Calculations with PBE in the unnamed code are used to find, among 12 crystals that contain indium, a crystal whose volume per atom equals 24.34 Å³ to within 1.00 Å³. Only one candidate is calculated at a time.

For all candidates, the mean atomic mass is available beforehand. The values are listed below.

```json
[
  {"candidate": "InAg2I3 (P6/mmm)", "mean atomic mass (u)": 118.5},
  {"candidate": "GaIn2P3 (P1)", "mean atomic mass (u)": 65.4},
  {"candidate": "In5P3 (Pm-3m)", "mean atomic mass (u)": 83.4},
  {"candidate": "GaInTe3 (P6mm)", "mean atomic mass (u)": 113.5},
  {"candidate": "InSb2 (P6/mmm)", "mean atomic mass (u)": 119.4},
  {"candidate": "Al2InN3 (I-4m2)", "mean atomic mass (u)": 35.1},
  {"candidate": "In3H (Cu3Au type)", "mean atomic mass (u)": 86.4},
  {"candidate": "GaIn2P3 (R-3m)", "mean atomic mass (u)": 65.4},
  {"candidate": "In3B2H3 (P4/mmm)", "mean atomic mass (u)": 46.1},
  {"candidate": "NbIn4P3 (P6/mmm)", "mean atomic mass (u)": 80.6},
  {"candidate": "ZnInCdAgSe4 (P1)", "mean atomic mass (u)": 89.5},
  {"candidate": "Ga2InN3 (I-4m2)", "mean atomic mass (u)": 49.4}
]
```

The choice of the next candidate was guided by earlier results for crystals that contain indium, according to which the volume per atom mostly rises with the mean atomic mass.

For Al2InN3, the first candidate, the volume per atom is calculated to be 12.26 Å³.

A crystal with a higher mean atomic mass is required because the result lies below the target. GaIn2P3 (P1), with a mean atomic mass of 65.4 u, is calculated next and gives 24.51 Å³.

This crystal is thus the one sought, and no further candidates were calculated. In total, two runs were made.